Screening aluminium vacancies by defect formation energy

Which of 14 aluminium vacancies has a defect formation energy of 7.9 eV, within 0.3 eV? We calculate the defect formation energy for one candidate at a time, using LDA in VASP. For each candidate, the outward shift of the neighbours is already known from earlier calculations. The table shows these values.

| candidate | crystal structure | defect | mean outward shift of neighbours (Å) |
|---|---|---|---|
| ScAlInN3 | P3m1 | Al vacancy, cell of 23 atoms | 0.14 |
| Al6As5P | P3m1 | Al vacancy (site 1 of 6), cell of 35 atoms | −0.28 |
| Al3GaO6 | R3 | Al vacancy (site 3 of 3), cell of 39 atoms | 0.17 |
| AlIr | R-3m | Al vacancy, cell of 31 atoms | −0.03 |
| Al7GaN8 | Cm | Al vacancy (site 6 of 7), cell of 31 atoms | 0.21 |
| Ta2NbAl9 | C2/m | Al vacancy (site 2 of 4), cell of 23 atoms | −0.05 |
| AlRe2B2 | Cmmm | Al vacancy, cell of 24 atoms | −0.01 |
| Al5Ni2Cu2Pt | P3m1 | Al vacancy (next to 6 Al, 1 Cu and 4 Ni), cell of 29 atoms | −0.10 |
| NbAlCo6 | P4/mmm | Al vacancy, cell of 31 atoms | −0.07 |
| BaAl4 | I4/mmm | Al vacancy (5-fold site), +1.5% biaxial strain in the (001) plane, cell of 24 atoms | −0.17 |
| TiNbAl6 | C2/m | Al vacancy (next to 8 Al, 2 Nb and 2 Ti), cell of 23 atoms | −0.02 |
| Al3CoAu | P3m1 | Al vacancy (11-fold site), cell of 29 atoms | −0.09 |
| ScAl2Ga3N6 | P3m1 | Al vacancy (site 2 of 2), cell of 35 atoms | 0.27 |
| Al3Ga2Sb5 | R3m | Al vacancy (site 1 of 3), cell of 29 atoms | −0.36 |

Among aluminium vacancies, a larger outward shift of the neighbours mostly goes with a higher defect formation energy. This is known from earlier results. It guided my choice. The search begins with the Al vacancy in BaAl4. Its defect formation energy is 1.3 eV. The result is below the target. The next candidate should have a larger outward shift of the neighbours. We choose the Al vacancy in ScAlInN3, at 0.14 Å. It gives 7.8 eV. The value is close enough to 7.9 eV. This crystal is the answer.